The aim is to find which of 11 crystals of the NiAs type that contain arsenic has a volume per atom of 23.0 Å³, within 0.4 Å³. The volume per atom is calculated for one candidate at a time with r2SCAN in the unnamed code. The candidates and their known mean atomic mass are as follows.

| candidate | mean atomic mass (u) |
|---|---|
| TiAs | 61 |
| BAs | 43 |
| ZrAs | 83 |
| NiAs | 67 |
| NbAs | 84 |
| GaAs | 72 |
| MoAs | 85 |
| LaAs | 107 |
| InAs | 95 |
| CdAs | 94 |
| AlAs | 51 |

The choice is guided by earlier results for crystals of the NiAs type that contain arsenic: a larger volume per atom is mostly found where the mean atomic mass is higher.

The first candidate is GaAs, with a volume per atom of 19.1 Å³. To bring the value up, MoAs is calculated next, with a higher mean atomic mass of 85 u. It yields 16.2 Å³. The result for MoAs moved away from the target, against the rule of thumb, so mean atomic mass alone does not decide the outcome. The search continues. Since the value is below the target, a crystal with a higher mean atomic mass is chosen next. This is LaAs (107 u), which gives 30.7 Å³. On a linear estimate, the target corresponds to a mean atomic mass of about 95 u. Among the candidates not yet tried, InAs is closest with 95 u. Its result is 23.3 Å³. With this result the target of 23.0 Å³ is met, and the search stops after four runs.